We ask at which biaxial strain in the (001) plane the strain normal to the plane of Ba2HfTiO6 (Pmm2) reaches -0.8 %, within 0.2 %, and answer this with MACE-MPA-0 calculations in MACE. It should be kept in mind that the calculations were restricted to -2, -1, +1 and +2 %.

The search opens with a run at -2 %, which gives 1.9 %. The current value is too high, and the physics offers a clear guide here: a crystal that is stretched in a plane usually gets thinner across it. Following this, the search turns to +1 %, where the value is -0.8 %. This meets the target of -0.8 % within the tolerance, which concludes the search after two runs.